For VCoB2 (I-4m2), the pressure is sought at which the lattice parameter a equals 2.9561 Å to within 0.0010 Å. The lattice parameter a is calculated with PBEsol using the unnamed code. Only the settings 0, 2.5, 5 and 7.5 GPa were available for the calculations.

The first run, at 2.5 GPa, gave 2.9471 Å. Since the value so far is too low and pressure usually shortens the lattice parameters, the search continued with 0 GPa. This run gave 2.9556 Å. The target is thus met within the tolerance, and the search concludes.